The aim is to find, among 12 crystals of space group Fm-3m, one with a maximum zone-centre phonon frequency without LO shift of 860.8 cm⁻¹, within 30.0 cm⁻¹. We calculate the maximum zone-centre phonon frequency without LO shift for one candidate at a time with PBEsol in VASP. Earlier calculations have already provided the bulk modulus for all candidates. They are:

| candidate | bulk modulus (GPa) |
|---|---|
| Ba2MgSO6 | 137.69 |
| Cs2AgSbCl6 | 30.95 |
| K2NbSbO6 | 179.10 |
| Cs2SnI6 | 11.47 |
| Sr2TiGeO6 | 185.99 |
| Sr2AgIO6 | 111.50 |
| Cs2SnCl6 | 11.09 |
| NaPF6 | 21.10 |
| Cs2SnBr6 | 11.06 |
| TiSiPb2O6 | 206.21 |
| Cs2InAgBr6 | 28.69 |
| Sr2ZrPbO6 | 145.67 |

For crystals of space group Fm-3m, earlier results point to a rule: a higher bulk modulus usually means a higher maximum zone-centre phonon frequency without LO shift. That guides the choice of candidates.

The first candidate is Cs2SnCl6, with a maximum zone-centre phonon frequency without LO shift of 292.4 cm⁻¹.

Since that is too low, we pick K2NbSbO6, whose bulk modulus is higher at 179.10 GPa. Its result is 852.7 cm⁻¹.

That matches the target of 860.8 cm⁻¹, so the search ends here.